I searched for the pressure at which the volume per atom of BeSO4 (I-4) is 11.32 Å³, give or take 0.07 Å³, using PBEsol in VASP. The setup allows runs at 0, 1.5, 3 and 4.5 GPa, but not at any other setting.

Starting at 4.5 GPa, the calculation gave 10.48 Å³.

With the current value too low, and given that pressure lowers the volume per atom, the sensible next step was 3 GPa. It produced 10.86 Å³.

From a linear estimate through the last two runs, the target should be at about 1.2 GPa. At 1.5 GPa, the nearest available setting, the result was 11.31 Å³.

This lands close enough to the target of 11.32 Å³, and the search ended after three runs.